**How to tune the in-plane stress of NaFeSn2O6 (C2/c) through the biaxial strain in the (001) plane**

Here we search for the biaxial strain in the (001) plane that gives NaFeSn2O6 (C2/c) an in-plane stress of -0.704 GPa, to within 0.200 GPa. The calculations are done with r2SCAN, using VASP. We cannot choose any setting we like here. The only ones we can run are -1.6, -0.8, +0.8 and +1.6 %.

As a starting point we choose +0.8 %, and the calculation gives 0.846 GPa. The value so far is too high. We know that more stretching needs more tensile stress, so the next setting should lie on the side this points to. We try -1.6 %, which gives -1.549 GPa. A straight line through the last two runs reaches the target at about -0.75 %. The nearest setting available is -0.8 %, and it gives -0.809 GPa. With -0.809 GPa at -0.8 %, we have met the target of -0.704 GPa. The search took three runs.